We want the share of Te replaced by S at which the lattice parameter a of ZnCdTeSe (R3m) reaches 4.05 Å, within 0.01 Å. Stillinger-Weber calculations in LAMMPS answer this. The runs exist for 0, 33.3, 66.7 and 100 %, and for no other settings.

The first run, at 33.3 %, gives 4.21 Å. The result lies too high. A single run cannot show the trend. We test 66.7 % and get 4.14 Å.

One step more in the same direction: 100 %. The result is 4.05 Å. This meets the target of 4.05 Å. The search ends.